This section determines the thickness of a film with (100) faces at which the electron affinity of HfO2 (P4_2/nmc) reaches 2.63 eV, within 0.01 eV, using rev-vdW-DF2 calculations in VASP 6.6.1. Before these calculations, the structures had been relaxed using PBE. Calculations are available only at the settings 3.6, 7.2, 10.8 and 14.4 Å.

The first run, at 14.4 Å, gives 2.38 eV. The value from the first run, made at the end of the available range, is too low. The search accordingly moves to the settings that remain on one side, beginning with 7.2 Å, which gives 2.51 eV. The last step moved in the right direction but not far enough, so the next run is made at 3.6 Å. It gives 2.63 eV. The target of 2.63 eV is thereby met within the tolerance, and the search ends after three runs.